**Finding a crystal with a chosen formation energy among crystals of space group P-6m2**

Our task is to find, among 8 crystals of space group P-6m2, a crystal whose formation energy is 0.6380 eV/atom, within 0.0900 eV/atom. We use PBEsol+D3(BJ) in VASP and calculate one candidate after another. From earlier calculations we already know the volume per atom of each candidate. Here they are:

```
candidate  volume per atom (Å³)
ZnSnN2                    14.19
ZnIn2SnO6                 12.55
CdSiN2                    13.74
ZnSiN2                    11.15
ZnGeN2                    12.33
ZnIn2GeO6                 11.83
ZnIn2SiO6                 11.39
MgSiN2                    12.54
```

For crystals of space group P-6m2, a larger volume per atom mostly goes with a higher formation energy, as earlier results show. That helps us decide which candidate to try.

For MgSiN2, the first one we try, the formation energy is 0.3125 eV/atom. Too low. So we look for a larger volume per atom and choose ZnIn2SnO6, at 12.55 Å³. Its result is -1.5431 eV/atom. The value for ZnIn2SnO6 went the wrong way, even though its volume per atom suggested otherwise. So the volume per atom is not all that counts, and we continue. Since the result is too low, the next candidate should have a larger volume per atom. We take ZnSnN2 (14.19 Å³) and get 0.6270 eV/atom. So this is the crystal we were looking for, and the search stops here after three runs.